The question was which of 11 crystals that contain tungsten had a formation energy of -0.64 eV/atom, within 0.10 eV/atom. The formation energy was calculated for one candidate at a time with PBEsol in VASP. Earlier calculations had provided the mean nearest-neighbour distance for every candidate. These values are given in the following table.

| candidate | mean nearest-neighbour distance (Å) |
|---|---|
| WMo2O9 (Cmmm) | 1.8976 |
| HfTaWC3 (I4mm) | 2.2111 |
| Al10WMo (P312) | 2.7366 |
| ScWO4 (Cmmm) | 1.9735 |
| WS3 (P4/ncc) | 2.1959 |
| HfNbW4C6 (P3m1) | 2.1830 |
| Ti2W2CN (I-4m2) | 2.0306 |
| Co2W (I4/mmm) | 2.4950 |
| ZrHfWMoO8 (P2) | 2.0004 |
| CrW2MoO12 (Imm2) | 1.7706 |
| ReWTeO9 (P3m1) | 1.8853 |

For crystals that contain tungsten, a larger mean nearest-neighbour distance had mostly coincided with a higher formation energy in earlier results, so candidates were selected with this in mind. The first candidate was ScWO4, whose formation energy came out as -2.71 eV/atom. The result was too low. A candidate with a larger mean nearest-neighbour distance was therefore chosen, Co2W at 2.4950 Å, and it gave 0.12 eV/atom. As the result lay above the target, HfTaWC3 was taken next for its smaller mean nearest-neighbour distance of 2.2111 Å, and it gave -0.52 eV/atom. Based on a linear estimate from the last two results, the target corresponded to a mean nearest-neighbour distance of about 2.1579 Å. Next came HfNbW4C6, the nearest remaining candidate (2.1830 Å), which gave -0.16 eV/atom. Against the rule of thumb, the result for HfNbW4C6 lay further from the target than before. The mean nearest-neighbour distance therefore did not account for everything, and the search proceeded. Since the result was too high, the next candidate was chosen with a smaller mean nearest-neighbour distance. This was Ti2W2CN (2.0306 Å), which gave -0.61 eV/atom. With this result the crystal being looked for had been found, after five runs.